Choice of strain along [001] under uniaxial stress for a set density of Ti3VO8 (P-4m2)

Which strain along [001] under uniaxial stress gives Ti3VO8 (P-4m2) a density of 3.878 g/cm³? The tolerance is 0.005 g/cm³. Runs with PBE in VASP settle this. Runs are available only at the following settings: -3, -1.5, 0, +1.5 and +3 %.

A first calculation at +3 % yields 3.831 g/cm³. It is known that stretching a crystal usually lowers its density. The value reached so far is too low. The next run therefore uses 0 %. Its result is 3.877 g/cm³. The tolerance is met. The search is complete after two runs.